### Picking one of the crystals that contain carbon to match a maximum zone-centre phonon frequency without LO shift

Which of these 12 crystals that contain carbon reaches a maximum zone-centre phonon frequency without LO shift of 703.51 cm⁻¹, to within 10.00 cm⁻¹? Candidates were calculated one by one, SevenNet-l3i5 in SevenNet 0.13.0. The volume per atom of each candidate is known from earlier calculations:

```
candidate            volume per atom (Å³)
Sn9C (I-4)                         31.171
VGaC2 (P6_3mc)                     12.117
ZrTa2CN2 (Cm)                      12.563
VTl2CS (P-6m2)                     19.092
Ta2GeC (P3m1)                      16.694
Ti3V3Al2C4 (P-3m1)                 12.000
Ta4Ru2C3N3 (P-62m)                 11.031
CrRuCN (P6_3mc)                     9.666
Hf3V3Al6C10 (P-3m1)                10.966
TaMoSiC (R3m)                      13.508
ZrVC2 (P4/nmm)                     11.223
Zr2Hf3C5 (Immm)                    12.824
```

In crystals that contain carbon, the volume per atom and maximum zone-centre phonon frequency without LO shift have mostly moved in opposite directions in earlier results: a larger volume per atom, a lower maximum zone-centre phonon frequency without LO shift. That is used to pick the next candidate. The first run, for VTl2CS, gives 491.39 cm⁻¹. That is below target. Next is Ta4Ru2C3N3, with a smaller volume per atom of 11.031 Å³. Result: 714.89 cm⁻¹. A linear estimate through the last two runs gives about 11.441 Å³ in volume per atom. The closest candidate not yet run is ZrVC2, at 11.223 Å³. It gives 806.36 cm⁻¹. For ZrVC2 the value moved away from the target. The tendency with volume per atom does not hold here. Since the value is too high, a larger volume per atom is needed. Ta2GeC, with 16.694 Å³, gives 704.03 cm⁻¹. Ta2GeC meets the target with 704.03 cm⁻¹, after four runs.